Dependence of the effective electron mass of MoSe2 (P6_3/mmc) on biaxial strain in the (0001) plane

This section finds the biaxial strain in the (0001) plane giving MoSe2 (P6_3/mmc) an effective electron mass of 0.46 mₑ, within 0.01 mₑ, using PBE+D3(BJ) calculations in GPAW 26.7.0. Runs exist for -3, -2, -1 and 0 % only. Other settings are not covered.

The first run, at 0 %, gives 0.52 mₑ. −2 % is run second. The first run used an extreme setting and gave too high a value, which leaves only settings on one side. The value for −2 % is 0.45 mₑ. This value meets the target within the tolerance, and the search is finished after two runs. An exact value of 0.46 mₑ corresponds, by interpolation, to about −1.71 %.